**Screening crystals of space group P3m1 that contain nitrogen for a chosen density**

The task is to find which of 10 crystals of space group P3m1 that contain nitrogen has a density of 6.2 g/cm³, within 0.1 g/cm³. The density is calculated for one candidate at a time, with PET-MAD-S 1.6+D3(BJ) in UPET.

The mean atomic mass is known for all candidates. The table lists it.

| candidate | mean atomic mass (u) |
|---|---|
| Al2PN | 24.74 |
| GaInN2 | 53.14 |
| Al2GaIn3N6 | 46.02 |
| YAlGaN3 | 37.94 |
| AlGa7N8 | 39.19 |
| Al2InP2N | 40.79 |
| InB2N3 | 29.74 |
| ZrPbN2 | 81.61 |
| YGa3In2N6 | 50.98 |
| TiPbN2 | 70.77 |

For crystals of space group P3m1 that contain nitrogen, earlier results link mean atomic mass and density. A higher value of one mostly comes with a higher value of the other. The choice of candidates follows this.

InB2N3 is calculated first. It gives 5.7 g/cm³. The value is below the target. The next candidate should have a higher mean atomic mass. YAlGaN3 has 37.94 u, and it gives 6.0 g/cm³. A linear estimate from the last two results gives a mean atomic mass of about 43.41 u. The closest remaining candidate is Al2GaIn3N6, with 46.02 u. Its result is 5.9 g/cm³. The value for Al2GaIn3N6 moved away from the target. This shows that the mean atomic mass is only part of the picture. The search proceeds. Because the result is too low, we choose YGa3In2N6, whose mean atomic mass of 50.98 u is higher. Its result is 6.2 g/cm³. The target of 6.2 g/cm³ is reached within the tolerance. This crystal is the answer, found after four runs.